Using MACE-MPA-0 in MACE, I calculated the longitudinal speed of sound for one candidate at a time, to find which of 12 crystals of four elements reaches 4.84 km/s within 0.10 km/s. For each candidate, the volume per atom has been calculated previously and is given in the following table.

```
candidate,volume per atom (Å³)
Ba4Si3GeO12 (P1),17.1
K2TaBiO6 (Fm-3m),14.3
TiWMoSi3 (Amm2),14.2
LaFePtSi2 (I-4m2),17.4
NaLi5MnCl8 (Immm),19.7
GaIn3SbP3 (Amm2),27.2
K2TaRuO6 (Fm-3m),12.7
TiNbCN (P3m1),10.8
LaRu2BiO6 (R3),12.7
MgSc4ZnO8 (F-43m),12.2
Ba2GaOsO6 (Fm-3m),13.4
Al4FeHgS8 (F-43m),19.0
```

The search was guided by a trend seen in earlier results for crystals of four elements, namely that a larger volume per atom mostly comes with a lower longitudinal speed of sound. The first calculation, for TiWMoSi3, gave 6.76 km/s. As the value was too high, I moved to Al4FeHgS8, whose volume per atom of 19.0 Å³ is larger. It gave 5.77 km/s. Since this exceeds the target, I turned to a crystal with a larger volume per atom, namely NaLi5MnCl8 (19.7 Å³), and obtained 4.81 km/s. This crystal is therefore the one sought, found after three runs.